Screening crystals that contain silicon for effective electron mass

Given 13 crystals that contain silicon, we look for one whose effective electron mass equals 0.24 mₑ within 0.06 mₑ, calculating candidates one by one with PBEsol in SIESTA. The geometries used here come from an earlier relaxation with LDA.

Values of band gap for the candidates, known from earlier calculations, are given in the table.

```
candidate	structure	band gap (eV)
Si9Ge	R3m	0.416
YTaSi2O8	I-4m2	3.440
Hf2SiGeO8	I-4	4.491
ScTaSi2O8	I-4m2	3.649
HfSi7C8	P3m1	0.871
ZrSi7C8	P3m1	0.807
TaAlSi2O8	I-4m2	3.825
Hf3Si3N8	R3	2.711
SiGeSn2O8	I-4	1.767
LuTaSi2O8	I-4m2	3.521
Zr3Si3N8	R3	2.399
HfSi2GeSn2N8	Pm	1.742
HfSiSnO6	P2	3.581
```

In earlier results for crystals that contain silicon, crystals with a larger band gap mostly have a larger effective electron mass. This rule, which applies to crystals that contain silicon, directs the search.

1. The first run concerns TaAlSi2O8 and gives 1.15 mₑ.
2. This result is too high. A crystal with a smaller band gap is tried next. That is HfSi2GeSn2N8, with a band gap of 1.742 eV. It gives 0.32 mₑ.
3. The result exceeds the target. We therefore choose HfSi7C8, whose band gap is smaller (0.871 eV), and obtain 1.11 mₑ.
4. The rule of thumb fails for HfSi7C8: its result is further from the target. The band gap does not account for everything, so the search goes on. A value above the target calls for a smaller band gap. The choice is Si9Ge, whose band gap is 0.416 eV, and its result is 0.26 mₑ.

This is the required crystal. The search took four runs.